To find the pressure at which SnSiO4 (C2) has an effective electron mass of 0.382 mₑ (within 0.010 mₑ), I ran a series of LDA calculations in VASP 6.6.1. Calculations can only be run at the following settings: 0, 1.5, 3 and 6 GPa.

At 1.5 GPa, the calculation gives 0.552 mₑ. That is too high, and a single run does not show which way to go, so the next run was at 3 GPa. It gave 0.526 mₑ. Still short of the target, though moving the right way. A run further along, at 6 GPa, gave 0.376 mₑ. This lies within the tolerance, so the search ends here.